## Sb2S3 (single layer): the biaxial strain in its plane that gives a chosen band gap

Calculations with optB88-vdW in CP2K are used to find the biaxial strain in its plane that brings the band gap of Sb2S3 (single layer) to 1.28 eV, within 0.01 eV. The geometries come from an earlier relaxation with PBEsol. Calculations can be done at -1.5, -0.75, 0, +0.75 and +1.5 % and at no other setting.

At 0 %, the first run gives 1.20 eV. The result falls short of the target, and a single run gives no direction. A second run at -0.75 % yields 1.24 eV. A linear estimate from the last two runs puts the target at about -1.50 %. The nearest available setting, -1.5 %, gives 1.28 eV. This is within the tolerance, and the search ends.